We run VASP with PBEsol at several values of the biaxial strain in the (001) plane until the in-plane stress of MoSi2 (I4/mmm) lies within 1.000 GPa of −5.654 GPa. We restrict the calculations to the settings -2.4, -1.2, +1.2 and +2.4 %, since the setup admits no others.

Starting at +2.4 %, we find 10.872 GPa.

So far the value is too high. We know that more stretching needs more tensile stress. The next run therefore uses −1.2 % and returns −6.296 GPa.

With this result inside the tolerance around the target of −5.654 GPa, the search concludes after two runs.

Interpolating between the runs, we place exactly −5.654 GPa at about −1.07 %.